The question was which of 11 crystals of three elements has an elastic constant C33 of 201 GPa, within 10 GPa. I calculated the elastic constant C33 one candidate at a time with SevenNet-l3i5 in SevenNet. I have listed the volume per atom for every candidate below, as known from earlier calculations.

```json
[
  {"candidate": "HfGeN2", "structure": "R-3m", "volume per atom (Å³)": 13.13},
  {"candidate": "Sc2Zn3O6", "structure": "R3m", "volume per atom (Å³)": 12.59},
  {"candidate": "ZrZnO3", "structure": "R3c", "volume per atom (Å³)": 12.19},
  {"candidate": "Co3Ni2Ag", "structure": "P-3m1", "volume per atom (Å³)": 12.01},
  {"candidate": "Sr2SbCl", "structure": "P4/mmm", "volume per atom (Å³)": 34.74},
  {"candidate": "HfMoN", "structure": "P3m1", "volume per atom (Å³)": 13.48},
  {"candidate": "TaNbN", "structure": "P3m1", "volume per atom (Å³)": 13.75},
  {"candidate": "Tl3BiSe3", "structure": "R3m", "volume per atom (Å³)": 32.92},
  {"candidate": "CaZnO2", "structure": "R3m", "volume per atom (Å³)": 15.13},
  {"candidate": "InFeO3", "structure": "R3c", "volume per atom (Å³)": 11.79},
  {"candidate": "GeSnS2", "structure": "P4/mmm", "volume per atom (Å³)": 22.70}
]
```

To choose, I relied on what earlier results show for crystals of three elements: where the volume per atom is larger, the elastic constant C33 is mostly lower. First up was Sr2SbCl, with a result of 35 GPa. That is too low, so the next candidate needed a smaller volume per atom: GeSnS2, with 22.70 Å³. It gave 134 GPa. A straight line through the last two results puts the target at a volume per atom of about 14.55 Å³. Of the candidates left, CaZnO2 comes nearest (15.13 Å³), and it gave 162 GPa. With the result too low, ZrZnO3 came next because of its smaller volume per atom (12.19 Å³). It gave 193 GPa. That puts it within the tolerance, so I stopped the search with this crystal.